This section finds, by PBEsol calculations in the unnamed plane-wave code, the shear strain between [1-100] and [0001] at which the band gap of SiO2 (P3_221) comes within 0.01 eV of 5.67 eV. Calculations are available only at 0, +2.25, +4.5 and +6.75 %.

The search begins at 0 % with a result of 5.72 eV. The value from the first run, taken at the outermost setting, was too high. This left one side of the range open, and +2.25 % was tried next, with the result 5.71 eV. Since the change was in the right sense but too small, +4.5 % is tried next, giving 5.66 eV. This satisfies the tolerance for the target value 5.67 eV, and the search ends after three runs.